### Locating a target band gap within films that contain mercury

The band gap of 14 films that contain mercury is computed candidate by candidate at the PBEsol level in GPAW 26.7.0 until a value of 0.70 eV within 0.06 eV is obtained.

The following table lists the candidates together with their mean nearest-neighbour distance, taken from earlier calculations.

```
candidate         crystal structure                     film  mean nearest-neighbour distance (Å)
MnHgTe2(11-20)                  R3m                    9.1 Å                                 2.68
K2HgAs(10-10)              P6_3/mmc                   13.5 Å                                 3.06
CdHg2Te2Se(010)                   –  14 Å, Se at the surface                                 2.71
ZnHgSe2(10-10)               P6_3mc                    7.2 Å                                 2.45
NaScCdHg(110)                  P4mm                    7.4 Å                                 2.94
Hg3Te2Se(11-20)                P3m1                    4.5 Å                                 2.67
Cd5HgTe3Se3(010)                 Cm                   20.0 Å                                 2.66
CdHgS2(11-20)                     –    8 Å, S at the surface                                 2.48
K5Zn2Hg8(110)                     –  11 Å, Zn at the surface                                 3.03
ZnHgTeSe(11-20)                P3m1                    6.5 Å                                 2.50
HgSe(110)                         –   9 Å, Se at the surface                                 2.60
Hg6Te5Se(010)                    Cm                    6.8 Å                                 2.73
CsYHgSe3(110)                  Cmcm                    4.1 Å                                 2.73
Zn2HgTe3(11-20)                P3m1                    8.8 Å                                 2.62
```

Among films that contain mercury, a smaller band gap has mostly been found together with a larger mean nearest-neighbour distance in earlier work. The selection is guided accordingly. Calculation of the first candidate, Zn2HgTe3(11-20), gives 1.30 eV. As the result is too high, Hg6Te5Se(010) is calculated next, its mean nearest-neighbour distance of 2.73 Å being larger. It yields 0.75 eV. This crystal is therefore the one sought, and the search was ended after two runs.